## A search among crystals that contain cobalt for a wanted density of states near the Fermi level

Among 10 crystals that contain cobalt, which one has a density of states near the Fermi level of 0.76 states/eV per atom, within 0.03 states/eV per atom? To answer this, we calculate the density of states near the Fermi level with PBEsol in CP2K 2026.2, one candidate after another.

The mean nearest-neighbour distance of each candidate is known from earlier calculations. The values are listed below.

```
candidate,structure,mean nearest-neighbour distance (Å)
CoPdO2,R-3m,1.92
CoNiGe2,Pmn2_1,2.33
NbAl2Co,I-4m2,2.70
CoMo2,fluorite,2.46
ZrTiCoSi2,I-4m2,2.47
Ti3Co4Rh,R-3m,2.39
FeCo,CsCl type,2.43
SrCo2As2,I4/mmm,2.50
CoPt3Si3Ge,Pm,2.37
YNbCoAu,Amm2,2.64
```

Among crystals that contain cobalt, a larger mean nearest-neighbour distance mostly goes with a higher density of states near the Fermi level. We use this to guide the search. The starting candidate is CoMo2. The value obtained is 1.28 states/eV per atom. Too high. We move to a smaller mean nearest-neighbour distance and select CoNiGe2, with 2.33 Å. There the value is 0.36 states/eV per atom. A straight line through the last two results puts the target at a mean nearest-neighbour distance of about 2.39 Å. Of the remaining candidates, Ti3Co4Rh comes nearest, at 2.39 Å. It gives 0.75 states/eV per atom. With this result the target is met. The search ends here.